**Which of the crystals that contain scandium meets the formation energy requirement**

The goal is a formation energy of -1.65 eV/atom, within 0.10 eV/atom, and the candidates are 9 crystals that contain scandium. Calculations with r2SCAN in the unnamed code are done for one candidate at a time. Earlier calculations give the mean nearest-neighbour distance of each candidate, as listed below.

| candidate | mean nearest-neighbour distance (Å) |
|---|---|
| Sc6In2O (Fm-3m) | 2.4277 |
| La2ScInO6 (P2_1/c) | 2.1655 |
| Na3ScAs2 (Cmmm) | 2.7804 |
| Sc2AlBiO6 (P-6m2) | 2.0351 |
| LaSc2GaO6 (R3) | 2.0494 |
| KScZr2O6 (P4/mmm) | 2.1842 |
| ScAlO3 (I4/mcm) | 1.9074 |
| ScGeSe2I (I-4m2) | 2.6930 |
| ScAl2GaN4 (Pm) | 1.9160 |

In earlier results for crystals that contain scandium, the mean nearest-neighbour distance and the formation energy mostly rise together, so that a larger mean nearest-neighbour distance tends to mean a higher formation energy. The candidates are picked with this in mind. First, KScZr2O6 is calculated, giving -3.12 eV/atom. Since the value is too low, the next choice is ScGeSe2I, with a larger mean nearest-neighbour distance of 2.6930 Å. The result is -0.90 eV/atom. A straight line through the last two results puts the target at a mean nearest-neighbour distance of about 2.5211 Å. Of the candidates left, Sc6In2O comes nearest, at 2.4277 Å, and it gives -1.05 eV/atom. Summary of the search: no match was found. The mean nearest-neighbour distance of the wanted crystal is expected to lie between 2.1842 Å and 2.4277 Å, based on the values obtained so far and the selection rule. The untried candidates all fall outside this range. The closest computed value is -1.05 eV/atom, for Sc6In2O.